The aim here is to find the strain along [100] under uniaxial stress at which PtSi2SnC2 (Imm2) attains a density of 7.51 g/cm³, to within 0.01 g/cm³. The density is computed with PBE in VASP. Calculations are available only at the following settings: -1, 0, +1 and +2 %.

The search opens with a run at 0 %, which gives 7.59 g/cm³.

The current value is too high, and the physics offers a clear guide here: stretching a crystal usually lowers its density. Following this, the search turns to +1 %, where the value is 7.54 g/cm³.

A straight line through the last two runs reaches the target at about +1.6 %. The nearest available setting is +2 %, which gives 7.49 g/cm³.

It is not possible to reach 7.51 g/cm³ within the tolerance with the available settings. The two neighbouring settings +1 % and +2 % give results on either side of it, the closer being +2 % at 7.49 g/cm³. Taking a straight line between them, the target would correspond to about +1.6 %.